### Screening single layers by ionisation energy

To find a crystal with an ionisation energy of 5.736 eV, within 0.070 eV, among 11 single layers, we calculate the ionisation energy of the candidates one by one, with PBEsol+D3(BJ) in GPAW. Before these calculations, the structures had been relaxed with a different method, PBEsol. The following table lists the band gap for each candidate, taken from earlier calculations.

```
candidate   band gap (eV)
NaBiCl4               2.8
Na2SnH6Se6            1.9
SiP                   1.6
AgCl                  2.0
AgBr                  2.0
Sb2S3                 1.3
Sb2Se3                0.9
AgI                   2.3
GaTe                  1.5
BiSb3Te6              0.8
BiSb3TeSe5            0.6
```

In earlier results for single layers, the band gap and the ionisation energy mostly rise together: a larger band gap tends to come with a higher ionisation energy. This informs which candidate we take.

For GaTe, the first candidate, the ionisation energy is 5.077 eV. That is too low, so we turn to a crystal with a larger band gap: AgCl, whose band gap is 2.0 eV. It gives 6.845 eV. From a linear estimate based on the last two results, the target lies at a band gap of about 1.7 eV. The nearest remaining candidate, SiP with 1.6 eV, gives 5.752 eV. This crystal satisfies the requirement, and we can stop after three runs.